Objective: a mean nearest-neighbour distance of 2.118 Å ± 0.001 Å for CaWO3 (cubic perovskite), reached by adjusting the pressure. Method: PBEsol, run in VASP. Only 0, 2, 4 and 6 GPa are available as settings for the runs.

At 0 GPa, the first calculation yields 2.131 Å. Status: the value is too high. It is known that pressure usually brings the atoms closer together. Setting 4 GPa lies on the side this indicates, and its result is 2.118 Å. This meets the target: at 4 GPa the value is 2.118 Å, after two runs.